# How to pick, from films with (11-20) faces, a crystal with a chosen electron affinity

Here we search 14 films with (11-20) faces for one with an electron affinity of 2.8 eV, with a tolerance of 0.1 eV. Each step is a PBEsol calculation in VASP for a single candidate.

Earlier calculations give the band gap for every candidate, as shown in the following table.

| candidate | crystal structure | film | band gap (eV) |
|---|---|---|---|
| CaGaAgSb2(11-20) | P3m1 | 4.5 Å | 1.0 |
| MgZn3O4(11-20) | P3m1 | 8.1 Å | 1.6 |
| Li2AlAuAs2(11-20) | R3m | 4.3 Å | 1.8 |
| MgGeN2(11-20) | R3m | 9.6 Å | 0.7 |
| Cd4HgS5(11-20) | R3m | 4.1 Å | 1.9 |
| MgCdS2(11-20) | P3m1 | 6.1 Å | 2.6 |
| Al3In2P5(11-20) | R3m | 4.0 Å | 2.0 |
| MgSiO3(11-20) | R3c | 4.8 Å | 3.3 |
| AlSb(11-20) | – | 11 Å, Sb at the surface | 1.1 |
| CdTe(11-20) | wurtzite | 13.8 Å | 1.4 |
| ScAlO3(11-20) | R3c | 7.6 Å | 3.7 |
| MgSiN2(11-20) | P3m1 | 4.6 Å | 1.5 |
| Mg3HgTe2S2(11-20) | P3m1 | 10.8 Å | 1.5 |
| AlIn2Sb2As(11-20) | P3m1 | 11.1 Å | 0.7 |

Earlier results for films with (11-20) faces show that those with a larger band gap mostly have a smaller electron affinity. We can use this to guide our choice. Our first calculation is for Cd4HgS5(11-20), with a result of 4.0 eV. To bring the value down toward the target, we try ScAlO3(11-20), with a larger band gap of 3.7 eV. The result is 2.9 eV. This is within the tolerance of the target, so this crystal is the one we were looking for.